The target was a volume per atom of 19.892 Å³, within 0.500 Å³, and the candidates were 13 crystals that contain antimony. I calculated them one at a time with PET-OMat-S in UPET. I already had the mean atomic mass for all candidates:

| candidate | structure | mean atomic mass (u) |
|---|---|---|
| SrZn2Sb2 | P-3m1 | 92.38 |
| NaLi2Sb | Heusler | 39.66 |
| AlGa2InSb4 | P1 | 96.04 |
| Zr2Si3Sb | C2/m | 64.74 |
| In2SbAs | Cm | 106.58 |
| InGeSbS4 | I-4m2 | 62.49 |
| InGeSbTe4 | I-4m2 | 117.09 |
| Cd4Sb6ICl | C2 | 111.88 |
| La2CuIrSb4 | P-4m2 | 127.58 |
| Ga4InSb2As3 | Imm2 | 86.20 |
| La2CuRhSb4 | P-4m2 | 116.41 |
| Al4Sb3P | R3m | 63.02 |
| AlIn5SbAs4P | Pm | 87.79 |

I relied on a trend seen in earlier results for crystals that contain antimony: a higher mean atomic mass mostly came with a larger volume per atom.

1. I started with Cd4Sb6ICl, which gave 34.602 Å³.
2. The result was above the target, so the next candidate needed a lower mean atomic mass. I chose NaLi2Sb (39.66 u), which gave 19.946 Å³.

That matched the target of 19.892 Å³ within the tolerance, which made this crystal the answer.